**Finding the biaxial strain in the (001) plane that gives TaNbN2 (Imm2) a target density**

This search asks at which biaxial strain in the (001) plane the density of TaNbN2 (Imm2) reaches 11.95 g/cm³, within 0.03 g/cm³. PBEsol calculations in VASP answer it. Runs exist only at the following settings: -3, -2, -1 and 0 %.

At -3 %, the first calculation yields 12.31 g/cm³. Because the value is too high and stretching a crystal usually lowers its density, the search chooses -2 % next. That run returns 12.13 g/cm³.

A straight line through the last two runs reaches the target at about -1.0 %. The nearest available setting is -1 %, which gives 11.94 g/cm³. The target, 11.95 g/cm³, is reached within the tolerance, and the search stops.